Which of these 8 crystals that contain sulfur has an effective electron mass of 0.294 mₑ, within 0.020 mₑ? I answered this with PBE+D3(BJ) calculations in GPAW with local orbitals, one candidate after another.

The band gap of each candidate is known from earlier calculations:

```
candidate      structure  band gap (eV)
BiSbTeS2             R3m           0.88
GaInS2              P3m1           0.92
Sb2TeSeS             R3m           0.40
Se2S                  C2           0.93
Sb8SeS11              Pm           1.13
Bi2Sb2Te2Se3S         Pm           0.57
In2SeS               R3m           0.55
Sb2S3               Pnma           1.23
```

In earlier results for crystals that contain sulfur, the band gap and the effective electron mass mostly rise together, with a larger band gap usually meaning a larger effective electron mass. This guides my choice.

Starting with Sb8SeS11, I obtain an effective electron mass of 0.548 mₑ. To bring the value down I go to a smaller band gap: Bi2Sb2Te2Se3S at 0.57 eV gives 0.131 mₑ. The last two results define a straight line that reaches the target at a band gap of about 0.79 eV. Of the candidates not yet calculated, BiSbTeS2 (0.88 eV) is closest, and its result is 0.156 mₑ. To bring the value up I go to a larger band gap: Se2S at 0.93 eV gives 0.200 mₑ. I am closing this search without a match. From the results so far and the rule that guided the search, the crystal I am looking for should have a band gap between 0.93 eV and 1.13 eV, but none of the untried candidates falls in that range. The closest result was that of Se2S, at 0.200 mₑ.